Here we search for the pressure that gives VHI (P6_3/mmc) a volume per atom of 22.44 Å³, within 0.20 Å³. Each run is a calculation with PET-OMat-S in UPET. We can only run the calculations at the following settings: 0, 2, 4 and 8 GPa. Values in between are not available.

We start at 0 GPa and get 23.39 Å³. The current result is too high. We can use what we know, namely that pressure lowers the volume per atom, to pick 4 GPa as the next setting. It gives 21.33 Å³. If we draw a straight line through the last two results, it hits the target at about 1.8 GPa. We run the nearest available setting, 2 GPa, and get 22.31 Å³. We have hit the target of 22.44 Å³ closely enough, so no more runs are needed. In total the search took three runs.